**Crystals that contain zinc: looking for a given maximum atomic spin moment**

Using PBEsol in VASP 6.6.1, we calculate the maximum atomic spin moment of candidates from a set of 11 crystals that contain zinc, one at a time, until one lies within 0.100 μB of 3.092 μB.

Earlier calculations give the volume per atom for each of the candidates, as listed below.

| candidate | volume per atom (Å³) |
|---|---|
| MnZnTe2 (R3m) | 29.2 |
| Mn4ZnO8 (R-3m) | 10.5 |
| Mn3Zn5Ag2 (P4/mmm) | 13.7 |
| Zn5CoO6 (P3m1) | 11.8 |
| MnZnCdTe3 (Imm2) | 30.7 |
| ZnNi6Ge (P4/mmm) | 10.9 |
| ZnCo3NiCu3 (P-6m2) | 11.0 |
| MnZn2Ge2 (Imm2) | 16.7 |
| Mn3Zn2Ag (Cmmm) | 13.8 |
| Ho2ZnPd (P4/mmm) | 21.2 |
| MnZn13 (C2/m) | 14.0 |

Among crystals that contain zinc, a larger volume per atom mostly goes with a larger maximum atomic spin moment, according to earlier results. That helps us decide which candidate to try. For MnZn13, the first crystal we try, the result is 1.569 μB. The value is below the target, so we go to a larger volume per atom. MnZnTe2, with 29.2 Å³, gives 4.233 μB. From a straight line through the last two results, the target should sit at a volume per atom of about 22.7 Å³. Ho2ZnPd, with 21.2 Å³, is the nearest remaining candidate and gives 3.520 μB. Fitting a straight line to the last two results gives a volume per atom of about 16.4 Å³. The best match left is MnZn2Ge2 (16.7 Å³), which comes out at 3.090 μB. That matches the target within the tolerance, and the search ends with this crystal.